The objective was a lattice parameter a of 3.8753 Å (tolerance 0.0050 Å) for GeSb2S4 (R3m), adjusted through the pressure. Runs were done in the unnamed code with rVV10. No runs could be made outside the settings 0, 1.5, 3 and 6 GPa.

At 0 GPa, the initial run yielded 3.9260 Å.

It was known that pressure usually shortens the lattice parameters. As the current value was too high, the search moved to 3 GPa, which gave 3.8738 Å. This satisfied the target value, 3.8753 Å, within the tolerance. The search was stopped after two runs.